Search over share of F replaced by Cl for a chosen formation energy of Cs2PtF6 (Fm-3m)

I looked for the share of F replaced by Cl that gives Cs2PtF6 (Fm-3m) a formation energy of -2.07 eV/atom, allowing 0.06 eV/atom either way. The calculations use r2SCAN+SOC in the unnamed code. The available runs cover 0, 16.7, 50, 83.3 and 100 % and nothing in between.

Starting at 16.7 %, I obtain -2.25 eV/atom. The value is too low. With a single run I cannot tell the direction, so I make a second run at 50 %, which gives -1.94 eV/atom. This search has no successful setting. Between the neighbouring settings 16.7 % and 50 % the result passes the target of -2.07 eV/atom, but neither run lands within the tolerance. I record 50 %, at -1.94 eV/atom, as the closest. A straight line between the two results crosses the target at about 36 %.